Which biaxial strain in the (0001) plane brings the density of Si3N4 (P6_3/m) to 3.207 g/cm³? We accept results within 0.010 g/cm³. Each run is done with MACE at the MACE-MPA-0 level. Runs are only possible at -2.4, -1.2, 0, +1.2 and +2.4 %.

Run 1 is at 0 % and gives 3.145 g/cm³. The search stands at a value that is too low. It is known that stretching a crystal usually lowers its density. Following that, the next setting is −2.4 %. It gives 3.258 g/cm³. A linear estimate from the last two points puts the target near −1.3 %. We run −1.2 %, the closest setting. It gives 3.202 g/cm³. This value is close enough to the target of 3.207 g/cm³. The search took three runs.